# Finding a crystal with a wanted maximum zone-centre phonon frequency without LO shift among crystals that contain magnesium

Which of these 10 crystals that contain magnesium reaches a maximum zone-centre phonon frequency without LO shift of 835.3 cm⁻¹, to within 20.0 cm⁻¹? To find out, we run PBEsol calculations in VASP, one crystal after another.

Here is the mean nearest-neighbour distance for each candidate, as found in earlier calculations.

| candidate | mean nearest-neighbour distance (Å) |
|---|---|
| Y3Mg2Sn (P-3m1) | 3.156 |
| Ca2MgSe3 (P-3m1) | 2.843 |
| Mg2Sn (antifluorite) | 2.919 |
| Mg3TeC (Pm-3m) | 2.415 |
| Mg2AlAgSe4 (I-42m) | 2.469 |
| Mg4H7F (Amm2) | 1.932 |
| MgF2 (rutile) | 1.984 |
| MgZnTe2O8 (P2) | 1.929 |
| Mg2Cu (antifluorite) | 2.692 |
| BaMgHfTiO6 (F-43m) | 2.135 |

In earlier results for crystals that contain magnesium, the maximum zone-centre phonon frequency without LO shift was mostly lower where the mean nearest-neighbour distance was larger. We use that to pick the next candidate.

Our first calculation is for Mg2Sn, with a result of 216.7 cm⁻¹. Since we fell short, the next choice is BaMgHfTiO6, with a smaller mean nearest-neighbour distance of 2.135 Å. Its result is 848.6 cm⁻¹. This crystal meets the target within the tolerance. The search took two runs in total.